The task is to find which of 9 crystals that contain strontium has an elastic constant C12 of 67.21 GPa, within 4.00 GPa. We calculate the elastic constant C12 for one candidate at a time with rigid-ion Morse in LAMMPS 22 Jul 2025.

For each candidate, the volume per atom is known from previous calculations:

\begin{tabular}{lrr}
\hline
candidate & structure & volume per atom (Å³) \\
\hline
BaSr2TiSn2O9 & P-3m1 & 13.188 \\
Sr3TiO5 & I4/mcm & 15.711 \\
Sr3Ti2SnO9 & P-3m1 & 12.513 \\
SrCaO2 & P-3m1 & 15.341 \\
BaSrZr2O6 & P4/mmm & 14.577 \\
Sr2ZrSnO6 & P4/mmm & 13.955 \\
Sr3ZrTi2O9 & P-3m1 & 12.795 \\
Sr3ZnO4 & Pm-3m & 15.646 \\
BaSrGe2O6 & P4/mmm & 11.617 \\
\hline
\end{tabular}

Within crystals that contain strontium, earlier results link the two properties. Crystals with a larger volume per atom mostly have a lower elastic constant C12, and we pick the next candidate with this in mind.

First we calculate BaSrZr2O6 and get 78.61 GPa.

We are above the target. The next crystal, Sr3ZnO4, has a larger volume per atom (15.646 Å³) and gives 34.03 GPa.

Drawing a straight line through the last two points, we expect the target near a volume per atom of 14.850 Å³. We pick SrCaO2 (15.341 Å³), the nearest remaining, and get 65.84 GPa.

This is the crystal we were looking for, so the search stops here.